# Finding the biaxial strain in the (0001) plane that gives YSc2N3 (P-3m1) a target density

At what biaxial strain in the (0001) plane does YSc2N3 (P-3m1) reach a density of 4.92 g/cm³, within 0.01 g/cm³? I worked it out with PBE calculations in VASP. I can only run the calculations at -2.4, -1.6, -0.8 and 0 %, so the answer has to come from one of those settings.

My first run was at -2.4 %, which gives 5.04 g/cm³. The result so far is too high, and stretching a crystal usually lowers its density. That points to -1.6 %, and the run there gave 4.98 g/cm³. A linear estimate from the last two runs gives roughly -0.80 %, so the next run was at -0.8 %, the closest I can do, with 4.92 g/cm³. That falls inside the tolerance, and the search took three runs in total.